The target is a band gap of 1.66 eV, within 0.08 eV, among 11 crystals that contain boron. Calculations with PBE in Quantum ESPRESSO were done for one candidate at a time. The geometries come from an earlier relaxation with r2SCAN. For each candidate, the known mean atomic mass is shown in the table below.

```
candidate	structure	mean atomic mass (u)
Al5BN6	R3	19.15
YRh3B	Pm-3m	81.69
AlB2PN2	P3m1	17.93
Al2BAs3	P3m1	48.26
Al2In4B2Sb3As5	Amm2	79.67
In2BN3	P6_3mc	47.08
Y2Al3BN6	Cm	29.47
Sc5BN6	R32	26.64
Sc2BN3	P6_3mc	23.79
Al3In2BN6	Cm	33.79
GaB2PN2	P3m1	25.06
```

Earlier results for crystals that contain boron show that those with a higher mean atomic mass mostly have a smaller band gap, and this was used to guide the choice of candidates.

For the first candidate, Y2Al3BN6, the band gap is 2.05 eV. The value is above the target, so the next candidate has a higher mean atomic mass. This is Al3In2BN6 (33.79 u), which gives 1.62 eV. Al3In2BN6 comes out at 1.62 eV, which meets the target of 1.66 eV, so two runs were enough.